Using MACE with MACE-MPA-0, we look for the share of Ag replaced by Na at which the bulk modulus of LiAg3O2 (Ibam) comes to 41.97 GPa, to within 0.90 GPa. Sampling is restricted to 33.3, 66.7, 83.3 and 100 %, with nothing in between.

A first calculation at 100 % returns 34.17 GPa. Too low: that was the outcome of the first run, made at the end of the available range. With the search now confined to one side, 66.7 % is tried next and gives 42.37 GPa. This falls within the tolerance, so the search for 41.97 GPa ends with two runs. By interpolation, the setting for exactly 41.97 GPa is roughly 68.3 %.